Locating the biaxial strain in the (001) plane at which AlGaIn2Sb4 (Pmm2) reaches a target volume per atom

This section determines the biaxial strain in the (001) plane that gives AlGaIn2Sb4 (Pmm2) a volume per atom of 32.974 Å³, within 0.060 Å³, from SevenNet-l3i5 calculations in SevenNet. The available settings are limited to -1, 0, +1 and +2 %.

We start at 0 % and obtain 33.151 Å³. The current value is too high. Since stretching a crystal usually gives it more volume, the next run uses -1 % and gives 32.859 Å³. None of the available settings gives a result within the tolerance. The results for the neighbours -1 % and 0 % enclose the target of 32.974 Å³, and -1 % lies nearest with 32.859 Å³. Interpolating linearly between them gives roughly -0.6 % for the target.